I want to know at what share of In replaced by Pb the lattice parameter c of In2AsP (P-4m2) comes to 11.940 Å, within 0.010 Å, and I determine this from LDA calculations run in GPAW. Runs are available only at 0, 6.25, 12.5 and 25 %.

Starting point: 0 %, with a result of 11.804 Å. I began at one end of the available settings. The value was too low, so the only settings left to try were on one side, and I continued with 6.25 %. It gave 11.849 Å. Closer, but still short of the target. Going further, to 25 %, gives 11.970 Å. Since the target falls between the values at 6.25 % and 25 %, I chose 12.5 %, which lies between them, and got 11.918 Å. The search ends without a match. Between the neighbouring settings 12.5 % and 25 % the result crosses 11.940 Å, but neither run is within tolerance. I record 12.5 % as the closest, with 11.918 Å, and estimate by straight-line interpolation that 11.940 Å would be reached at about 17.8 %.